The biaxial strain in the (100) plane at which the volume per atom of PbS2 (I4/mcm) reaches 23.95 Å³ within 0.02 Å³ is sought. It is determined by r2SCAN calculations with GPAW 26.7.0. Only -1, -0.5, 0, +0.5 and +1 % are supported as settings for new runs.

A first run is made at -1 %, giving 23.57 Å³. It is known that stretching a crystal usually gives it more volume. With the current value too low, 0 % was therefore chosen next, and 23.76 Å³ was obtained. From a straight line through the last two results, the target is expected at about +1.00 %. The run at +1 %, the nearest possible, gives 23.96 Å³. This is within the tolerance, and the search ends.